Which of 14 crystals that contain tin has a transverse speed of sound of 1.5 km/s, to within 0.1 km/s? To answer this, the transverse speed of sound is calculated for individual candidates in turn, using SevenNet-0 in SevenNet 0.13.0.

The mean atomic masses of the candidates are known beforehand and are tabulated below.

| candidate | structure | mean atomic mass (u) |
|---|---|---|
| InAg7AuSn | Pm | 119 |
| Sc2SnO5 | Cmcm | 36 |
| GeSn2Pb | Pmm2 | 129 |
| SiGeSn2O8 | I-4 | 39 |
| NiPdSn2 | P-3m1 | 101 |
| NaLaSn2O6 | Imm2 | 50 |
| Zr2Sn2Te3SeS4 | Pm | 84 |
| Ge5SnPb4 | I-4m2 | 131 |
| ErHgSn | half-Heusler | 162 |
| NiAg4PdSn2 | Pm | 104 |
| Si2GeSnO8 | Pm | 31 |
| Zr2SnC | P6_3/mmc | 78 |
| MgSn4Se2S3 | Cm | 75 |
| FeSnBi2O6 | R3 | 69 |

For crystals that contain tin, earlier results indicate that the transverse speed of sound is mostly lower where the mean atomic mass is higher. This trend is used to select the next candidate.

A first calculation, for ErHgSn, gives 0.7 km/s. Since the result falls short of the target, the next candidate should have a lower mean atomic mass. This is Ge5SnPb4 (131 u), which gives 1.2 km/s. A straight line through the last two results puts the target at a mean atomic mass of about 112 u. Of the remaining candidates, InAg7AuSn comes nearest (119 u), and it gives 1.0 km/s. The result for InAg7AuSn moved away from the target, contrary to the rule of thumb. This indicates that the mean atomic mass is not the sole factor. The search continues. To raise the result, the next crystal has a lower mean atomic mass: NiAg4PdSn2, at 104 u. Its calculation gives 1.1 km/s. From a straight line through the previous two results, the target should lie at a mean atomic mass of about 44 u. The nearest remaining crystal, SiGeSn2O8 at 39 u, gives 2.6 km/s. Using a linear estimate from the last two results, the target corresponds to a mean atomic mass of about 87 u. Zr2Sn2Te3SeS4 is closest with 84 u, and its calculation yields 1.4 km/s. This crystal matches the target of 1.5 km/s within the tolerance. The search ends after six runs.